To find which of 12 crystals that contain calcium reaches an elastic constant C33 of 67.6 GPa within 9.0 GPa, candidates are calculated in turn with MACE-MPA-0 in MACE 0.3.16.

Earlier calculations provide the formation energy for every candidate. These values are collected in the following table.

| candidate | formation energy (eV/atom) |
|---|---|
| CaAlCd (P-62m) | −0.25 |
| CaMgS2 (R-3m) | −1.78 |
| Ca2Li2Mg2O5 (P-3m1) | −2.63 |
| CaMg4Sc (P-6m2) | −0.03 |
| CaHfB4C4 (P4/m) | −0.30 |
| CaGe2Sn2 (P-3m1) | −0.17 |
| Ca4ZnO5 (I4/mmm) | −2.73 |
| Ba2CaHf3O9 (P4/mmm) | −3.49 |
| Ca4ZnO5 (I4/m) | −2.73 |
| Ca2LaRuO6 (R-3) | −2.52 |
| Ca2GaAuO4 (P4/mmm) | −1.83 |
| Ca2TaAlO6 (P4/mmm) | −3.15 |

Previous work on crystals that contain calcium indicates that a higher formation energy usually accompanies a lower elastic constant C33. This relation helps decide which candidate to try next.

Starting with Ca2Li2Mg2O5, we obtain 232.4 GPa.

The value is above the target. The next candidate therefore has a higher formation energy: CaHfB4C4, at −0.30 eV/atom, gives 258.4 GPa.

The calculation for CaHfB4C4 did not follow the rule of thumb, as its result lies further from the target. The formation energy is thus only a rough guide, and the search proceeds. Since the last result is too high, CaMg4Sc is chosen next for its higher formation energy of −0.03 eV/atom. The calculation gives 63.4 GPa.

This is the crystal the search was looking for, so no further candidates need to be checked.